Among 10 crystals of space group Pmma, one with a longitudinal speed of sound of 8.78 km/s is sought. The tolerance is 0.10 km/s. Calculations use SevenNet-l3i5 in SevenNet and cover one candidate per run. For each candidate, the mean atomic mass is already known. It is given below.

```
candidate	mean atomic mass (u)
YScAl4	40
TaNbP2	84
HfCoSi2	73
Fe2CoNi	57
Sr2SiGeO6	37
TiSiO4	23
GeSn	96
PtW	189
CaScAl4	32
WMoN2	77
```

Earlier results for crystals of space group Pmma show a trend. Those with a higher mean atomic mass mostly have a lower longitudinal speed of sound. This guides the choice of candidates.

The first calculation is for Sr2SiGeO6. The result is 7.63 km/s. The value lies below the target. So the next candidate should have a lower mean atomic mass. TiSiO4 is chosen, at 23 u. Its result is 8.82 km/s. This is the crystal looked for. The search concludes.